# Change in volume per atom of ZnSb (Pbca) as a function of pressure

The target is a change in volume per atom of -8.125 % for ZnSb (Pbca), with a tolerance of 0.500 %. The setting varied is pressure, and each point is calculated with PET-OMat-S in UPET 0.3.1. Runs are restricted to 2, 4, 6 and 8 GPa, with no intermediate settings possible.

The first run, at 2 GPa, gives -3.741 %. Since the first run, at the extreme setting, came out too high, the search can only move in one direction. 4 GPa comes next and gives -6.790 %. The last step did not go far enough. Continuing in the same direction to 8 GPa yields -11.660 %. A straight line through the two latest results crosses the target at roughly 5.1 GPa. With 6 GPa as the nearest available setting, the run gives -9.380 %. Between the neighbouring settings 4 GPa and 6 GPa, the result crosses -8.125 %, but neither setting lands within the tolerance. The nearest result is -9.380 %, at 6 GPa. Interpolating linearly between the two gives about 5.0 GPa for the target.